## Finding the strain along [1-100] under uniaxial stress that gives MoN (NiAs type) the wanted transverse strain

Which strain along [1-100] under uniaxial stress gives MoN (NiAs type) a transverse strain of -0.39 %, within 0.05 %? Calculations with PBE in Quantum ESPRESSO settle this. Only -2, -1, +1 and +2 % are available as settings for the runs.

The first run, at -1 %, gives 0.24 %. So far the result is too high. We know that a crystal that is stretched in one direction usually shrinks across it, so the next run uses +2 % and gives -0.48 %.

The runs at -1 % and +2 % enclose the target, so we pick +1 % between them and obtain -0.24 %. The search ends without a match. The neighbouring settings +1 % and +2 % bracket -0.39 %, yet both results miss the tolerance. +2 % comes closest at -0.48 %, and linear interpolation between the two puts the target at about +1.6 %.